### Finding the biaxial strain in the (111) plane at which SiSn (zinc blende) has the desired mean nearest-neighbour distance

At what biaxial strain in the (111) plane does the mean nearest-neighbour distance of SiSn (zinc blende) reach 2.609 Å, within 0.001 Å? This is determined by calculations with r2SCAN in VASP. The available settings are limited to -0.75, 0, +0.75 and +1.5 %, and no runs can be made at other values.

The initial run at 0 % gives a value of 2.605 Å. It is known that stretching a crystal usually moves its atoms apart. With the current value too low, this points to +1.5 % as the next setting, which gives 2.608 Å. This is within the tolerance, and the search ends here.